### Search among crystals that contain yttrium for a given longitudinal speed of sound

Which of the 10 crystals that contain yttrium has a longitudinal speed of sound of 5.92 km/s, within 0.20 km/s, is found by calculating candidates in turn with r2SCAN in VASP.

Previous calculations provide the volume per atom of all candidates. They are collected in the following table.

| candidate | structure | volume per atom (Å³) |
|---|---|---|
| YSc2N3 | I4/mmm | 12.6 |
| YScAlN3 | P3m1 | 11.4 |
| YPdBi | half-Heusler | 25.0 |
| Y3InP4 | Pm-3m | 22.7 |
| YIn3 | Cu3Au type | 24.6 |
| Y3TlP4 | Pm-3m | 23.2 |
| YSb | NiAs type | 30.8 |
| YPtSb | half-Heusler | 23.8 |
| Y3AlP4 | Pm-3m | 21.8 |
| Y3GaP4 | Pm-3m | 22.1 |

Among crystals that contain yttrium, a larger volume per atom has mostly gone with a lower longitudinal speed of sound in earlier results. The search uses this as a guide.

The search begins with Y3AlP4, which gives 6.41 km/s.

Since the value exceeds the target, we move to a larger volume per atom and take YPtSb, whose volume per atom is 23.8 Å³. The result is 4.35 km/s.

A line through the last two points meets the target at a volume per atom of about 22.3 Å³. Y3GaP4, with 22.1 Å³, lies closest and yields 5.86 km/s.

This is the crystal that was looked for. The search took three runs.